## Which share of Cu replaced by Ag gives CdCu2GeTe4 (Fmm2) the right volume per atom

We want to find the share of Cu replaced by Ag at which CdCu2GeTe4 (Fmm2) has a volume per atom of 30.762 Å³, give or take 0.200 Å³. To get there, we run PET-MAD-S 1.6+D3(BJ) in UPET. We can only run it at 0, 25, 50, 75 and 100 %, so those are the settings to pick from.

First try: 0 %, which gives 28.132 Å³.

Here the first run already used the outermost setting and landed too low. With only one side left to try, we take 50 %, and the result is 29.856 Å³.

If you draw a straight line through the last two points, it reaches the target near 76 %. So we go to 75 %, the closest available, and get 30.762 Å³.

That lands inside the tolerance around the target of 30.762 Å³, so we stop.